The question is which of 10 films with (100) faces reaches an ionisation energy of 5.312 eV, give or take 0.070 eV. Each candidate gets its own PBEsol calculation in GPAW 26.7.0. For the structures, we started from ones relaxed with r2SCAN. Earlier calculations give us the band gap for each candidate, listed here:

```
candidate       crystal structure    film  band gap (eV)
KCdSb(100)                 P4/nmm  19.2 Å           0.25
Cd2TeSe(100)               P4/nmm   4.2 Å           0.73
Mg5Te3Se2(100)               C2/m  18.3 Å           1.12
LaLuO3(100)                P2_1/m  11.9 Å           3.30
Zn2CdS3(100)               Cmc2_1   5.9 Å           2.62
Li2GeO3(100)               Cmc2_1  14.5 Å           3.83
NaNO2(100)                   Imm2   3.5 Å           2.85
SnSiO4(100)               P-42_1m   9.1 Å           1.87
AlInAsP(100)               Pmn2_1  10.2 Å           1.10
AlGa4P5(100)                 Imm2   3.9 Å           2.01
```

Earlier results for films with (100) faces show that those with a larger band gap mostly have a higher ionisation energy. We can use that to guide the choice. Our first calculation is for KCdSb(100), and it gives 3.200 eV. Too low. Next is Zn2CdS3(100), whose band gap is larger at 2.62 eV, and it gives 6.457 eV. A linear estimate from the last two runs points to a band gap of around 1.79 eV. So next is SnSiO4(100), at 1.87 eV, and the result is 7.154 eV. So SnSiO4(100) took us further from the target, even though band gap said otherwise. Band gap is only a rough guide, and the search continues. Since the result is above the target, we pick Cd2TeSe(100) with its smaller band gap of 0.73 eV. That gives 4.776 eV. Fitting a straight line through the last two results, we'd want a band gap of roughly 0.99 eV. AlInAsP(100) comes closest among the rest at 1.10 eV. It gives 5.275 eV. That's within the tolerance of the target, so we have found our crystal.